Crystals of four elements: locating a target band gap

The task is to find a crystal with a band gap of 3.652 eV, within 0.100 eV, among 8 crystals of four elements. The band gap of each candidate is computed separately with PBEsol in Quantum ESPRESSO 7.5. Structural relaxation was carried out separately, with PBE, prior to these calculations.

The candidates and their known mean atomic masses:

| candidate | structure | mean atomic mass (u) |
|---|---|---|
| ScNbSn2O6 | Amm2 | 47.1 |
| TaNbSiC | R3m | 78.5 |
| Hf2ZnGeP4 | I-4 | 77.4 |
| SrAl2PbO6 | R32 | 44.5 |
| Mg2CdHg3O6 | P3m1 | 71.6 |
| Ba2TaInO6 | P4/mmm | 66.6 |
| MgHfAl2O6 | Pmma | 35.3 |
| ZrHfTi2O8 | I-4 | 41.1 |

Earlier results for crystals of four elements show that those with a higher mean atomic mass mostly have a smaller band gap. This guides the choice of the next candidate.

The first run concerns ScNbSn2O6 and gives 2.281 eV.

The result is below target, so a lower mean atomic mass is called for. MgHfAl2O6 has 35.3 u and comes out at 3.644 eV.

This crystal is the one sought, and the search ends.